At which biaxial strain in the (11-20) plane does the in-plane stress of Al2CuAg (R3m) come to -2.70 GPa, within 0.30 GPa? This was determined from PBE calculations in VASP 6.6.1. Apart from -2, -1, +1 and +2 %, no settings are accessible to the runs.

At +1 %, a value of 1.67 GPa is obtained. The value so far is too high. Since more stretching needs more tensile stress, the next run uses -1 %, which gives -1.73 GPa.

A straight line through the last two runs reaches the target at about -1.6 %. The nearest available setting is -2 %, which gives -2.87 GPa. This falls within the tolerance, so the search is complete after three runs.